Here we want to know what isotropic strain brings the shortest interatomic distance of InAs (zinc blende) to 2.644 Å, within a tolerance of 0.004 Å. Each step is a calculation with r2SCAN using the unnamed plane-wave code. For this question, the allowed settings are -3, -2.5, -2, -1.5, -1, -0.5 and 0 %. A run at any other setting is not possible.

To begin, a run at −1 % yields 2.619 Å.

So far the value is too low. Since stretching the lattice lengthens the bonds, the next setting should lie on the side this points to, so we try −0.5 %. It gives 2.632 Å.

A straight line through the last two runs reaches the target at about −0.04 %. The nearest available setting is 0 %, which gives 2.645 Å.

This result is close enough to the target of 2.644 Å, and the search stops here after three runs.